# Selecting crystals that contain lead by mean nearest-neighbour distance

The task is to identify which of 12 crystals that contain lead has a mean nearest-neighbour distance within 0.05 Å of 2.95 Å, calculating the mean nearest-neighbour distance with PBEsol in GPAW for one candidate at a time. The following table gives the known mean atomic mass of every candidate.

```
candidate,structure,mean atomic mass (u)
SiPbC2,R3m,64.8
SiPbBi2,R3m,163.3
TiSnPb2O6,Fm-3m,67.7
Cs2SnPbF6,P4/mmm,70.6
SiGePb,C2/m,102.6
NaPb,P4/mmm,115.1
GePb2Se3,P3m1,120.7
ZrSnPb2O6,Pmm2,72.0
CsPbI3,P4/mbm,144.2
MnHg2Pb2,Fmmm,174.1
Pb3TeSe2,P2/m,151.2
ZrSnPb2O6,I4/m,72.0
```

Among crystals that contain lead, a higher mean atomic mass has mostly gone with a larger mean nearest-neighbour distance in earlier results, and the search uses this as a guide. We start with SiGePb: 2.50 Å. Below target, so the search moves to CsPbI3, with a higher mean atomic mass (144.2 u), and obtains 3.30 Å. Linear estimate from the last two results: a mean atomic mass of about 126.0 u. Nearest remaining candidate: GePb2Se3 (120.7 u). Result: 2.93 Å. The search therefore ends: this is the crystal sought.